**Searching among crystals of four elements for a given band gap**

Our search covers 12 crystals of four elements. The target is a band gap of 3.13 eV with a tolerance of 0.20 eV. Each step is one calculation with SCAN in VASP 6.6.1. The crystal structures were relaxed beforehand with PBEsol, a different method from the one used for these values. Each candidate comes with a known mean atomic mass, as listed here.

<table>
<tr><th>candidate</th><th>structure</th><th>mean atomic mass (u)</th></tr>
<tr><td>HfNbNO3</td><td>P2_1</td><td>55.6</td></tr>
<tr><td>AlIn2AsN2</td><td>Imm2</td><td>59.9</td></tr>
<tr><td>SrTi2SnO6</td><td>Fm-3m</td><td>39.8</td></tr>
<tr><td>TaWCN</td><td>P3m1</td><td>97.7</td></tr>
<tr><td>LiZnAgS2</td><td>I-4m2</td><td>48.9</td></tr>
<tr><td>SrAg4BiAs</td><td>R3m</td><td>114.7</td></tr>
<tr><td>Al2GaInN4</td><td>Cm</td><td>36.8</td></tr>
<tr><td>Cs2TlBiCl6</td><td>Fm-3m</td><td>89.2</td></tr>
<tr><td>BaHfAl2O6</td><td>I-42m</td><td>46.6</td></tr>
<tr><td>In3SbTe5Se</td><td>Cm</td><td>118.3</td></tr>
<tr><td>Lu2ScAlO6</td><td>R3</td><td>51.8</td></tr>
<tr><td>In2SiGeO7</td><td>Cm</td><td>40.2</td></tr>
</table>

Earlier results for crystals of four elements show that those with a higher mean atomic mass mostly have a smaller band gap. We use this to guide the choice. We start the search with TaWCN and obtain 0.00 eV. That is too low, so next we pick a crystal with a lower mean atomic mass: In2SiGeO7, at 40.2 u. It gives 3.07 eV. That value is near enough to the target, and we stop here with this crystal.